### Finding the share of Te replaced by Se that sets the formation energy of Zn3CdTe4 (P-43m)

At which share of Te replaced by Se does the formation energy of Zn3CdTe4 (P-43m) reach -0.76 eV/atom, within 0.02 eV/atom? Calculations with r2SCAN in GPAW answer this. Only the values 0, 25, 50, 75 and 100 % can be sampled in the calculations.

The starting point is 50 %. It gives -0.67 eV/atom.

Too high so far. To find the direction, a second run is made at 0 %, giving -0.56 eV/atom.

The last two runs, joined by a straight line, point to about 91 %. At 100 %, the nearest available setting, the result is -0.81 eV/atom.

A straight line through the last two runs reaches the target at about 80 %. The nearest available setting is 75 %, which gives -0.73 eV/atom.

None of the available settings fits. The target of -0.76 eV/atom lies between the results of the neighbouring settings 75 % and 100 %. Neither is close enough. The best is 75 %, which gives -0.73 eV/atom. By a straight line, the target would be reached at about 84 %.